The aim is to find the biaxial strain in the (001) plane at which BaSrZr2O6 (P4/mmm) has a volume per atom of 15.16 Å³, to within 0.04 Å³. Calculations were carried out with rigid-ion Morse in LAMMPS. Results can be obtained at 0, +1.2, +2.4 and +3.6 %, but not at intermediate or further settings.

The value obtained at 0 %, the starting point, is 14.58 Å³. The result up to this point is too low. Given that stretching a crystal usually gives it more volume, the setting +1.2 % is taken next, and it gives 14.86 Å³. A straight line through the last two runs reaches the target at about +2.5 %. The nearest available setting, +2.4 %, gives 15.15 Å³. The result is within the tolerance, so no further runs are needed. The search required three runs in total.

For reference, the runs are summarised below in the order of their execution.

```
strain (%)  volume per atom (Å³)
0                          14.58
1.2                        14.86
2.4                        15.15
```